**Finding a crystal with a given Young's modulus among crystals that contain arsenic**

Here we search for a Young's modulus of 73.49 GPa, within 2.00 GPa, among 11 crystals that contain arsenic. Candidates are calculated one at a time with SevenNet-l3i5 in SevenNet.

We start from the formation energy of each candidate, which earlier calculations provide. The values are collected below.

| candidate | structure | formation energy (eV/atom) |
|---|---|---|
| Li2SbAsO6 | R3 | −1.62 |
| BiAsS4 | I4_1/a | −0.01 |
| GaInBAs3 | P3m1 | 0.05 |
| Zr3As4 | I-43d | −0.92 |
| Al3SbAsP | P3m1 | −0.39 |
| Al2Ga3As4P | R3m | −0.43 |
| Ga4In4As3P5 | Cm | −0.30 |
| Al2InSb2As | P3m1 | −0.22 |
| Y4SbAsS3 | P-6m2 | −1.50 |
| Eu2Sc2As2C | P-6m2 | −0.66 |
| In5SbAs3P | R3m | −0.19 |

Among crystals that contain arsenic, earlier results show the Young's modulus mostly falling as the formation energy rises: a higher formation energy usually means a lower Young's modulus. This guides the search.

Our first run is for Al2Ga3As4P, which gives 81.12 GPa. The result is above the target. We therefore pick a crystal with a higher formation energy, Al2InSb2As (−0.22 eV/atom), and get 49.36 GPa. The last two results, joined by a straight line, point to a formation energy of about −0.38 eV/atom. Among those left, Al3SbAsP is closest at −0.39 eV/atom. It gives 73.43 GPa. That is close enough to the target of 73.49 GPa, so the search ends with this crystal after three runs.